# Thickness of a film with (010) faces needed for a target work function in Al3Cu (R-3m)

The thickness of a film with (010) faces giving Al3Cu (R-3m) a work function of 4.18 eV (within 0.03 eV) is sought. Each run uses PBEsol in VASP. Runs are available only at 4.2, 5.6, 7 and 8.4 Å.

Start at 8.4 Å. Result: 4.03 eV. Result of the first run is below the target. That run already sat at the limit of the range, so the search can only move one way. 5.6 Å gives 4.28 eV. The results at 5.6 Å and 8.4 Å enclose the target, so 7 Å is next. Result: 4.19 eV. The result is close enough to 4.18 eV. Search ends.